The task is to find the biaxial strain in the (010) plane at which the density of FeHSeO (Pm) reaches 4.61 g/cm³, within 0.01 g/cm³. We answer this with r2SCAN calculations in VASP. The available settings are -3, -2, -1 and 0 %. Nothing in between can be computed.

The first run, at 0 %, gives 4.54 g/cm³. We know that stretching a crystal usually lowers its density. With the current value too low, that points towards -2 %, and the run there gives 4.67 g/cm³.

Fitting a straight line to the last two points gives about -1.1 %. The closest setting we can use is -1 %, with a result of 4.61 g/cm³. That is close enough to 4.61 g/cm³, and the search ends after three runs.

Below is the full list of runs, kept in the order in which they were made.

| strain (%) | density (g/cm³) |
|---|---|
| 0 | 4.54 |
| -2 | 4.67 |
| -1 | 4.61 |